### Finding the biaxial strain in its plane that sets the mean nearest-neighbour distance of CdCl2 (single layer)

We wish to know the biaxial strain in its plane at which the mean nearest-neighbour distance of CdCl2 (single layer) comes to 2.6382 Å, give or take 0.0010 Å. Calculations with PBEsol, carried out in GPAW 26.7.0, will settle the question. The calculations can be carried out only at the following settings: -1, 0, +1 and +2 %.

The opening run is made at 0 %, and it returns 2.6232 Å.

As the current value is too low and stretching a crystal usually moves its atoms apart, the search moves to +2 %. This gives 2.6382 Å. We are within the tolerance, so the search is complete.